### Screening films with (110) faces that contain silver for a chosen value of the work function

Which of 10 films with (110) faces that contain silver has a work function of 4.428 eV, to within 0.060 eV? We calculate the work function with PBEsol in the unnamed plane-wave code, one candidate at a time.

The mean nearest-neighbour distance of each candidate is known from earlier calculations and is listed below.

```
candidate	crystal structure	film	mean nearest-neighbour distance (Å)
Na11Ag4Bi5(110)	–	13 Å, Ag at the surface	3.055
Cd3Ag5Au(110)	–	12 Å, Cd at the surface	2.864
LaAg2(110)	Imma	4.0 Å	2.860
TaAgS3(110)	Cmcm	13.0 Å	2.435
Al2CuAg(110)	Pmmm	4.1 Å	2.592
Sc5Cd2NiAg2(110)	–	9 Å, Cd at the surface	2.781
Sc5NiAg4(110)	P4/mmm	4.6 Å	2.666
SrZn2Ag(110)	P4/mmm	7.3 Å	2.794
TiAlAg2(110)	P4/mmm	6.3 Å	2.680
TiTaAl2Ag4(110)	–	8 Å, Ta at the surface	2.668
```

We choose with a rule drawn from earlier results for films with (110) faces that contain silver: a larger mean nearest-neighbour distance mostly means a smaller work function.

For the first candidate, SrZn2Ag(110), the calculation gives 3.129 eV. The result lies below the target. We therefore move to TaAgS3(110), with a smaller mean nearest-neighbour distance of 2.435 Å, and obtain 5.312 eV. A straight line through the last two results puts the target at a mean nearest-neighbour distance of about 2.580 Å. Of the candidates left, Al2CuAg(110) comes nearest (2.592 Å), and it gives 4.447 eV. So this crystal is the answer, matching 4.428 eV closely enough.